This search asks at which biaxial strain in the (001) plane the maximum zone-centre phonon frequency without LO shift of Mg3ZnO4 (C2/m) reaches 531.0 cm⁻¹, within 0.6 cm⁻¹. PET-OMat-S calculations in UPET answer it. A run is possible at 0, +0.5, +1 and +1.5 %, and at no setting in between or beyond.

We start at 0 % and obtain 540.0 cm⁻¹.

A value that is too high at the outermost setting leaves only one direction open. The search therefore tries +0.5 % next and obtains 535.5 cm⁻¹.

Drawing a straight line through the last two results, we expect the target at about +1.00 %. The run at +1 %, the nearest option, yields 531.2 cm⁻¹.

This value falls within the tolerance of the target, so the search ends here after three runs.